## Searching crystals of space group R3m for a target density

The question is which of 11 crystals of space group R3m has a density of 5.63 g/cm³, within 0.20 g/cm³. We calculate the density for one candidate at a time, with PBEsol in VASP 6.6.1.

We already know the mean atomic mass of all candidates, as listed here.

\begin{tabular}{lr}
\hline
candidate & mean atomic mass (u) \\
\hline
ZrVWC2 & 70.0 \\
VTlC2 & 69.8 \\
Al3B4N7 & 15.9 \\
TiCdAs2 & 77.5 \\
Zn3BeSe4 & 65.1 \\
AlCoAg & 64.6 \\
Sr3TiMoO8 & 41.1 \\
Al5Ga2Sb2As5 & 63.7 \\
KTaO3 & 53.6 \\
ZnCdAsI & 94.9 \\
Al4AsN3 & 28.1 \\
\hline
\end{tabular}

Earlier results for crystals of space group R3m show that those with a higher mean atomic mass mostly have a higher density. This guides the choice of the next candidate.

For Al4AsN3, the first candidate, the density is 3.59 g/cm³. Too low. The next candidate should have a higher mean atomic mass, so we take KTaO3, whose mean atomic mass is 53.6 u. Result: 7.01 g/cm³. The last two results, on a straight line, point to a mean atomic mass of roughly 43.3 u. Among those left, Sr3TiMoO8 is closest (41.1 u). Result: 4.61 g/cm³. The search ran for three runs and did not find the wanted crystal. Both the rule that steered it and the results so far call for a mean atomic mass between 41.1 u and 53.6 u. The list of untried candidates contains no crystal with a mean atomic mass in that range. The closest result was that of Sr3TiMoO8, 4.61 g/cm³.